Calculations with PBE in Quantum ESPRESSO are used to search 11 crystals of space group Pm-3m that contain fluorine for one with a minimum direct gap of 3.1 eV, within 0.1 eV. Only one candidate is calculated at a time.

The mean nearest-neighbour distance of each candidate is known from earlier calculations and is listed in the table below.

| candidate | mean nearest-neighbour distance (Å) |
|---|---|
| BaSr3F8 | 2.57 |
| Sr3PbF8 | 2.54 |
| Zn3CdF8 | 2.23 |
| Mg3CdF8 | 2.21 |
| Sr3CdF8 | 2.46 |
| Ca3PbF8 | 2.42 |
| Ca3CdF8 | 2.38 |
| SrCd3F8 | 2.40 |
| Ba3CdF8 | 2.53 |
| Ba3PbF8 | 2.65 |
| Ba3CaF8 | 2.54 |

Earlier results for crystals of space group Pm-3m that contain fluorine show that those with a larger mean nearest-neighbour distance mostly have a larger minimum direct gap. This is used to guide the choice of the next candidate. The first candidate chosen is SrCd3F8. Its minimum direct gap is calculated as 3.4 eV. The value lies above the target. A candidate with a smaller mean nearest-neighbour distance is therefore needed, and Zn3CdF8, with 2.23 Å, is calculated, giving 3.1 eV. The crystal sought has thus been found, after two runs.